To see where the band gap of GeSe2 (I-42d) comes to 1.44 eV within 0.04 eV, I varied the share of Se replaced by S and calculated each case with PBEsol in VASP. Any run I do has to be at one of 0, 25, 50, 75 and 100 %, as no other settings are possible.

I started at 0 % and got 1.34 eV.

The value from my first run was too low, and that run had used the last setting available in that direction. That left one side only, so I tried 50 % and got 1.60 eV.

From a linear estimate based on the last two results, the target should lie near 19 %. I ran the closest available setting, 25 %, and got 1.45 eV.

This is close enough to 1.44 eV, and the search ended with that run.